The target was an in-plane stress of −8.60 GPa for SnSiO4 (Cmmm), within 0.80 GPa, reached by varying the biaxial strain in the (100) plane. The calculations used PBE in the unnamed code. Runs were possible only at -1.6, -0.8, +0.8 and +1.6 %.

A first calculation at −0.8 % returned −4.20 GPa. It is known that more stretching needs more tensile stress. Because the current value was too high, −1.6 % was chosen next. It gave −8.65 GPa. The result fell inside the tolerance, so no further runs were made. The search took two runs.